### Band gap of K4ZnP2 (R-3m) as a function of biaxial strain in the (0001) plane

We asked at which biaxial strain in the (0001) plane the band gap of K4ZnP2 (R-3m) reaches 0.961 eV, to within 0.009 eV, and answered this with PBEsol calculations in SIESTA. Only the settings 0, +1.5, +3 and +4.5 % are accessible in these calculations.

We started at 0 %, which gives 1.017 eV. Because the first run was made at an extreme setting and its value came out too high, the search can move in one direction only. With +3 %, the result is 0.898 eV. A straight line through the last two runs reaches the target at about +1.4 %. The nearest available setting is +1.5 %, which gives 0.961 eV. The result falls within the tolerance, which completes the search after three runs.